Share of N replaced by O needed for a chosen lattice parameter b in InAlN2 (Pmn2_1)

Which share of N replaced by O brings the lattice parameter b of InAlN2 (Pmn2_1) to 6.13 Å? We accept results within 0.01 Å. Each run is done with VASP at the r2SCAN level. The list of possible settings is fixed: 0, 6.25, 12.5 and 25 %. Runs at other settings are not possible.

The first run, at 6.25 %, gives 5.90 Å.

The value is below the target. To find the direction, a second run is made at 12.5 %. The result is 5.96 Å.

The last two runs suggest, by a straight line, a setting of about 30.2 %. The closest we can use is 25 %. It gives 6.13 Å.

The result falls within the tolerance. The search is done, with three runs in total.